We seek, among 10 crystals of space group Pmmm that contain sulfur, one whose mean nearest-neighbour distance is 2.5792 Å within 0.0200 Å, calculating the mean nearest-neighbour distance of one candidate at a time with PET-MAD-S 1.6 in UPET 0.3.1.

Candidates and their known mean atomic mass:

| candidate | mean atomic mass (u) |
|---|---|
| Pb4SeS3 | 125.5 |
| Na6CS | 22.8 |
| Sn4SeS3 | 81.2 |
| Cd4Se3S | 89.8 |
| CdZnS2 | 60.5 |
| Cd2Sn2Te3S | 109.6 |
| Ge4SeS3 | 58.2 |
| Pb4Se3S | 137.2 |
| Ge2Sn2Te3S | 99.7 |
| Hg2Sn2Te3S | 131.7 |

In earlier results for crystals of space group Pmmm that contain sulfur, the mean nearest-neighbour distance is mostly larger where the mean atomic mass is higher. This is used to select among the candidates.

Starting with Cd4Se3S, the mean nearest-neighbour distance comes out as 2.7842 Å.

Too high. Next candidate, lower in mean atomic mass: Ge4SeS3 (58.2 u), with 2.7194 Å.

Too high, so a crystal with a lower mean atomic mass is next: Na6CS, with mean atomic mass 22.8 u. It gives 2.5781 Å.

The target is 2.5792 Å, and this crystal meets it. Total: three runs.